### The biaxial strain in the (11-20) plane that gives GaIn3Se4 (P3m1) a chosen strain normal to the plane

The target is a strain normal to the plane of 0.3 % for GaIn3Se4 (P3m1), within 0.1 %. The setting to vary is biaxial strain in the (11-20) plane. Each run uses MACE-MPA-0+D3(BJ) in MACE. The settings at which a calculation may be performed are restricted to -1, -0.5, +0.5 and +1 %.

The search begins at -1 %. There the value is 0.6 %. So far the result was too high. It is known that a crystal that is stretched in a plane usually gets thinner across it. That pointed to +0.5 % as the next setting. The run gave -0.3 %. A straight line through the last two runs reaches the target at about -0.50 %. The nearest available setting is -0.5 %. It gives 0.3 %. The target is met within the tolerance. That ends the search after three runs.